# Target lattice parameter c for Co2NiPtSi4 (Pm): scan of share of Si replaced by Al

The lattice parameter c of Co2NiPtSi4 (Pm) is to reach 5.8982 Å within 0.0090 Å. The share of Si replaced by Al needed is found by calculations with PET-OMat-S in UPET. Only the settings 0, 6.25, 12.5 and 25 % are available for runs.

At 25 %: 6.0874 Å. 6.25 % is tried next, as the first run, made at the outermost setting, came out too high and left settings on one side only. Result: 5.9359 Å. The last two runs, joined by a straight line, put the target near 1.6 %. At 0 %, the closest setting available: 5.8975 Å. The search is complete after three runs, as this result lies within tolerance.